**TaSiC2 (P3m1): the share of C replaced by As at which a target lattice parameter a is reached**

This page records a search for the share of C replaced by As that gives TaSiC2 (P3m1) a lattice parameter a of 3.237 Å, within 0.006 Å. All runs were made with PBEsol in VASP. No settings other than 0, 5.56, 12.5 and 25 % are accessible for the runs.

At 0 %, a value of 3.196 Å is found in the first run. Too low a value was returned by the first run, made at an extreme setting. This left settings on a single side, of which 12.5 % was taken next. It gave 3.256 Å.

The linear estimate from the last two runs is about 8.5 %. At 5.56 %, the closest setting available, 3.225 Å is obtained. Since no setting lies between 5.56 % and 12.5 %, and neither of their results is within the tolerance of the target, the search stops here. The target of 3.237 Å is bracketed by the two results. The closest result is 3.225 Å, at 5.56 %, and a straight-line estimate gives about 8.2 % for 3.237 Å.